The aim is to locate the biaxial strain in the (10-10) plane for which HfGaCo (P-62m) has a density of 11.81 g/cm³, accurate to 0.03 g/cm³, and GPAW calculations at the PBEsol level serve this purpose. Calculations are available only at -4.5, -3, -1.5 and 0 %, so the answer has to be drawn from these settings.

The first run, at 0 %, gives 11.44 g/cm³. The result so far was too low, and since stretching a crystal usually lowers its density, the next run used −1.5 %, which gave 11.63 g/cm³.

Linear estimation from the two most recent results places the target near −2.9 %. The closest setting on offer is −3 %, where the result is 11.83 g/cm³. As this result falls within the tolerance around the target of 11.81 g/cm³, the search stopped at this point.